In this example, the question is which of 14 crystals that contain magnesium has a formation energy of −1.3578 eV/atom, within 0.1000 eV/atom. We calculate the formation energy for one candidate at a time, using LDA in CP2K. To guide the choice, the table below gives the known mean atomic mass for every candidate.

<table>
<tr><th>candidate</th><th>structure</th><th>mean atomic mass (u)</th></tr>
<tr><td>MgTiO3</td><td>Cm</td><td>24.03</td></tr>
<tr><td>Mg4ZnCdO6</td><td>P2/m</td><td>30.92</td></tr>
<tr><td>Mg3Cd3Te5Se</td><td>Cm</td><td>93.93</td></tr>
<tr><td>Mg4TeS3</td><td>Amm2</td><td>40.12</td></tr>
<tr><td>Mg6SeS5</td><td>P3m1</td><td>32.09</td></tr>
<tr><td>MgAlGa3CdS8</td><td>R3m</td><td>44.95</td></tr>
<tr><td>MgGeS3</td><td>R-3</td><td>38.62</td></tr>
<tr><td>Ca3MgOF6</td><td>Pmn2_1</td><td>24.96</td></tr>
<tr><td>MgPbSe2</td><td>R-3m</td><td>97.36</td></tr>
<tr><td>Na2MgC2O6</td><td>R-3</td><td>17.30</td></tr>
<tr><td>MgSnO2</td><td>P4mm</td><td>43.75</td></tr>
<tr><td>Mg2MoBrN2</td><td>P-6m2</td><td>42.08</td></tr>
<tr><td>Mg3SeS2</td><td>I-4m2</td><td>36.00</td></tr>
<tr><td>Mg4Se3S</td><td>Cm</td><td>45.77</td></tr>
</table>

Earlier results for crystals that contain magnesium show that those with a higher mean atomic mass mostly have a higher formation energy. We can use this to guide the choice.

As a first try, MgTiO3 gives −3.1330 eV/atom.

This is too low, so a crystal with a higher mean atomic mass is taken next: Mg4Se3S, with 45.77 u. It gives −1.2370 eV/atom.

From the last two results, a linear estimate points to a mean atomic mass of roughly 44.38 u. We try MgAlGa3CdS8, whose mean atomic mass of 44.95 u is nearest, and obtain −0.9293 eV/atom.

This time the rule of thumb did not hold: MgAlGa3CdS8 took us further from the target. Clearly the mean atomic mass is not the only factor, so we go on. Because the result is too high, we choose Mg3SeS2, whose mean atomic mass of 36.00 u is lower. Its result is −1.3430 eV/atom.

This crystal matches the target, which ends the search after four runs.